It is to be determined at which biaxial strain in the (111) plane an in-plane stress of 1.422 GPa ± 0.100 GPa is obtained for Na2MoO4 (spinel). PET-MAD-S 1.6 calculations are run in UPET 0.3.1 for this. No settings other than -1.5, -0.75, +0.75 and +1.5 % are accessible for the runs.

At -0.75 %, a value of -0.775 GPa is found in the first run. Because more stretching needs more tensile stress, a value that is too low indicates on which side the next setting should lie. The setting +0.75 % was taken and yielded 0.706 GPa. Linear estimation from the last two runs points to about +1.48 %, so +1.5 % is used as the nearest setting. This yields 1.392 GPa. With this, the target of 1.422 GPa is met within the tolerance, and the search is ended.